The aim is to find the biaxial strain in the (001) plane at which the mean nearest-neighbour distance of ReMoTe2S2 (Imm2) reaches 2.4865 Å within 0.0004 Å. Each run uses PBEsol in VASP 6.6.1. Only the settings -1.6, -0.8, 0, +0.8 and +1.6 % are available for calculation.

The search starts at 0 %, which gives 2.4832 Å. The search has so far given a value that is too low. We used the fact that stretching a crystal usually moves its atoms apart to choose the next setting. That setting is +0.8 %. The result is 2.4851 Å. The last two runs, joined by a straight line, point to about +1.39 %. The closest available setting, +1.6 %, gives 2.4864 Å. This is within the tolerance. The search is complete.

The table below summarizes the runs described above in their original sequence.

```json
[
  {"strain (%)": 0, "mean nearest-neighbour distance (Å)": 2.4832},
  {"strain (%)": 0.8, "mean nearest-neighbour distance (Å)": 2.4851},
  {"strain (%)": 1.6, "mean nearest-neighbour distance (Å)": 2.4864}
]
```